Which of the crystals that contain lithium has the wanted band gap

Out of 9 crystals that contain lithium, we want one whose band gap comes to 2.65 eV, with a tolerance of 0.10 eV. The band gap is computed with HSE06+D3(BJ) in the unnamed plane-wave code, one candidate after another. We did not relax the structures with the same method. They had already been relaxed with PBEsol. We already know the mean atomic mass of all candidates. Here it is:

| candidate | mean atomic mass (u) |
|---|---|
| LiNbO3 (R3c) | 29.6 |
| Li3Ag2F5 (Immm) | 33.2 |
| LiTaO3 (R-3c) | 47.2 |
| LiBiO3 (R-3c) | 52.8 |
| Li4CuAuSb2 (R3m) | 66.5 |
| NaLi4F5 (I4/mmm) | 14.6 |
| LiTaO3 (R3c) | 47.2 |
| Li2TaNbO6 (R3) | 38.4 |
| LiNbO3 (R-3c) | 29.6 |

For crystals that contain lithium, earlier results suggest that the mean atomic mass and the band gap move in opposite directions: a higher mean atomic mass mostly means a smaller band gap. The choice of candidate follows this rule. For LiNbO3 (R-3c), the first crystal we try, the result is 3.96 eV. We are above the target. The next crystal, Li3Ag2F5, has a higher mean atomic mass (33.2 u) and gives 2.61 eV. Its value is close enough to 2.65 eV, which makes it the crystal we wanted. The search took two runs.